# On the pressure required for a specified volume per atom in Si5Ge2C5 (P3m1)

The aim is to determine the pressure at which the volume per atom of Si5Ge2C5 (P3m1) reaches 12.356 Å³ to within 0.020 Å³. The question is addressed through calculations with r2SCAN+rVV10 in VASP. Runs were possible at 0, 0.5, 1 and 2 GPa only, and the discussion below is confined to these settings.

A first run is made at 0 GPa, yielding 12.476 Å³. At 1 GPa, the calculation gives 12.322 Å³. This setting was selected because the preceding value was too high and because pressure lowers the volume per atom. The target therefore lies between the results at 0 GPa and 1 GPa, so the next calculation is made at 0.5 GPa, between these two settings. It gives 12.403 Å³. It follows that none of the available settings satisfies the criterion. The target of 12.356 Å³ lies between the values obtained at 0.5 GPa and 1 GPa, two neighbouring settings, but each deviates by more than the tolerance. The smaller deviation belongs to 1 GPa, at 12.322 Å³. By linear interpolation, the target would be reached at approximately 0.79 GPa.